### Search among crystals of space group I4/mmm for a target linear thermal expansion coefficient at 300 K

A linear thermal expansion coefficient at 300 K of 11.78 ×10⁻⁶/K, to within 0.50 ×10⁻⁶/K, is the aim of a search among 11 crystals of space group I4/mmm. Candidates are calculated one at a time with PET-OMAD-S in UPET.

Earlier calculations give the following values of the shear modulus for the candidates.

| candidate | shear modulus (GPa) |
|---|---|
| VSi2 | 125 |
| LuOs2Si2 | 69 |
| TaAs2 | 84 |
| Rb2HgO2 | 12 |
| Ca2Bi | 24 |
| Sr5CaBi2N2 | 42 |
| HfTi2CN2 | 167 |
| Zr3TiH8 | 18 |
| Zr2TaC3 | 159 |
| YOs2Si2 | 78 |
| CaPd2P2 | 52 |

Earlier results for crystals of space group I4/mmm indicate that a higher shear modulus mostly comes with a smaller linear thermal expansion coefficient at 300 K, and the candidates are chosen with this in mind.

A linear thermal expansion coefficient at 300 K of 6.59 ×10⁻⁶/K is obtained for the first candidate, Zr2TaC3.

The result falls short of the target, and a candidate with a lower shear modulus is therefore chosen, namely TaAs2 (84 GPa). It yields 11.88 ×10⁻⁶/K.

The target value of 11.78 ×10⁻⁶/K is reached with this crystal, after two runs in total.